## A worked example: biaxial strain in the (0001) plane and the volume per atom of Rb4TiPtBr12 (P-3m1)

The task is to find the biaxial strain in the (0001) plane at which Rb4TiPtBr12 (P-3m1) has a volume per atom of 31.1 Å³. A result within 0.1 Å³ counts. We use CHGNet 0.3.0+D3(BJ) in the chgnet package. We can only run the calculation at a fixed set of settings. These are -1.6, -0.8, 0, +0.8 and +1.6 %.

We start at −1.6 %. The result is 30.0 Å³. We are too low at the moment. Recall that stretching a crystal usually gives it more volume. This points us to −0.8 %, which gives 30.3 Å³.

A linear estimate from the last two runs puts the target near +1.33 %. We take the closest setting we have, +1.6 %. The result is 31.1 Å³. The result lies within the tolerance. The search is over after three runs.